The task is to identify, among 13 crystals that contain niobium, a crystal whose density equals 11.770 g/cm³ within 0.300 g/cm³. Calculations are performed with MS0 in VASP for one candidate at a time. The table below gives the known mean atomic mass of all candidates.

```json
[
  {"candidate": "LiNbO2 (P6_3/mmc)", "mean atomic mass (u)": 33.0},
  {"candidate": "Nb3V3CoRh (R3)", "mean atomic mass (u)": 74.2},
  {"candidate": "Nb4CN3 (Cmmm)", "mean atomic mass (u)": 53.2},
  {"candidate": "NbAl5Pt2 (I4/mmm)", "mean atomic mass (u)": 77.2},
  {"candidate": "NbMo3 (Fm-3m)", "mean atomic mass (u)": 95.2},
  {"candidate": "KNbO3 (R3m)", "mean atomic mass (u)": 36.0},
  {"candidate": "TaNbN2 (P-6)", "mean atomic mass (u)": 75.5},
  {"candidate": "K2TaNbO6 (R3m)", "mean atomic mass (u)": 44.8},
  {"candidate": "NbRh3 (Cu3Au type)", "mean atomic mass (u)": 100.4},
  {"candidate": "Nb6CoRh (Pm-3)", "mean atomic mass (u)": 89.9},
  {"candidate": "TaNbC2 (P-6m2)", "mean atomic mass (u)": 74.5},
  {"candidate": "NbWSiC (Pmm2)", "mean atomic mass (u)": 79.2},
  {"candidate": "RbNbO3 (P4mm)", "mean atomic mass (u)": 45.3}
]
```

Since earlier results for crystals that contain niobium show a higher density mostly accompanying a higher mean atomic mass, this relation serves as a guide in the search. We begin with NbAl5Pt2, and the calculation gives 8.440 g/cm³. To raise the value toward the target, a crystal with a higher mean atomic mass is chosen next: NbRh3, at 100.4 u, which gives 11.648 g/cm³. That agrees with the target of 11.770 g/cm³ closely enough, so this is the crystal in question, and the search stops.